At which biaxial strain in the (0001) plane does the volume per atom of Zn5TeSe2S2 (R3m) reach 23.1 Å³? We allow a tolerance of 0.1 Å³ and find the answer with PET-OMat-S calculations in UPET 0.3.1. The settings available to us are limited to -0.8, 0, +0.8 and +1.6 %, so the search has to stay within these values.

The first run, at 0 %, gives 23.4 Å³. At this point the result is too high. Here a basic fact helps us: stretching a crystal usually gives it more volume. Following it, we choose −0.8 % for the next run and obtain 23.1 Å³. That result lies within the tolerance, and we can stop here. The search took two runs.